# Screening crystals of four elements for a given minimum direct gap

I looked for a crystal among 11 crystals of four elements with a minimum direct gap of 2.38 eV, within 0.08 eV, calculating the minimum direct gap for one candidate at a time with PBEsol in VASP. The table below gives the formation energy of every candidate, taken from earlier calculations.

```
candidate     structure  formation energy (eV/atom)
Rb2Cu2TeSe         P4mm                       -0.51
NaMg2AlSe4        I-42m                       -1.09
MgSn2SeS2        I4/mmm                       -0.71
Al6InAs2P5         Imm2                       -0.48
Mg4ZnCdAs4           Pm                       -0.45
KYSn2O6            Amm2                       -2.17
InNi2PO6             R3                       -1.38
Cs2Ga2Br3Cl3       Fmm2                       -1.39
SrZr2SnO6          Cmmm                       -2.94
Cd5PbTeSe5           Cm                       -0.46
Sc2GaBN4             Pm                       -1.16
```

Among crystals of four elements, a higher formation energy has mostly gone with a smaller minimum direct gap in earlier results, and I chose candidates accordingly. Starting with Mg4ZnCdAs4, I obtain 0.50 eV. Because this is too low, I picked KYSn2O6 next, with a lower formation energy (-2.17 eV/atom). The calculation yields 2.19 eV. To raise the result, I turned to SrZr2SnO6, which has a lower formation energy of -2.94 eV/atom. Its result is 2.37 eV. That is within the tolerance of the target, and I stopped the search at this crystal.